The task: find the strain along [111] under uniaxial stress that gives Cs2PdF6 (Fm-3m) a volume per atom of 20.103 Å³, within 0.020 Å³. We use PET-OMAD-S in UPET 0.3.1. Only the settings -2, -1, 0, +1 and +2 % are available for a run, and the search stays within them.

The first run, at −1 %, gives 20.020 Å³.

At this point the value is too low. The next run uses 0 %, because stretching a crystal usually gives it more volume, and it gives 20.101 Å³.

The search ends here, since the result matches 20.103 Å³ within the tolerance.